### Screening films with (100) faces for a given electron affinity

Which of 15 films with (100) faces has an electron affinity of 4.16 eV, within 0.09 eV? To answer this, the electron affinity is computed with PBE, using GPAW 26.7.0, for one candidate at a time.

The table below lists the band gap of each candidate, taken from earlier calculations.

\begin{tabular}{lrrr}
\hline
candidate & crystal structure & film & band gap (eV) \\
\hline
AlCuH4(100) & Cmmm & 5.9 Å & 0.625 \\
SiGe2(100) & I-4m2 & 4.0 Å, H-capped & 1.991 \\
Al4InSb5(100) & Imm2 & 8.9 Å & 0.846 \\
CdHgS2(100) & Pmn2\_1 & 12.7 Å & 1.066 \\
AlIn2Sb3(100) & I-4m2 & 6.9 Å & 0.182 \\
Al2GaAs3(100) & I-4m2 & 4.1 Å & 1.793 \\
MgBe2Pb2S5(100) & C2/m & 6.4 Å & 0.743 \\
BaBrCl(100) & P4/nmm & 7.4 Å & 4.720 \\
GaAlAs2(100) & C2 & 8.1 Å & 1.133 \\
Si3GeSn2(100) & Imm2 & 4.2 Å, H-capped & 1.297 \\
Sc3AlIn2N6(100) & C2/m & 6.8 Å & 1.373 \\
Li3AgBrCl3(100) & I4mm & 5.2 Å & 3.223 \\
AlIn2As3(100) & I-4m2 & 8.5 Å & 1.002 \\
SiGe5(100) & Imm2 & 8.1 Å, H-capped & 1.041 \\
YSc4N5(100) & C2/m & 9.4 Å & 0.651 \\
\hline
\end{tabular}

In earlier results for films with (100) faces, those with a larger band gap mostly had a smaller electron affinity. The search relies on this trend when choosing candidates.

1. Starting with Al4InSb5(100), the search obtains an electron affinity of 3.99 eV.
2. Since the result is below the target, a crystal with a smaller band gap is chosen next. This is AlCuH4(100), whose band gap is 0.625 eV, and its result is 4.10 eV.

That result is within the tolerance, so this is the crystal that was sought.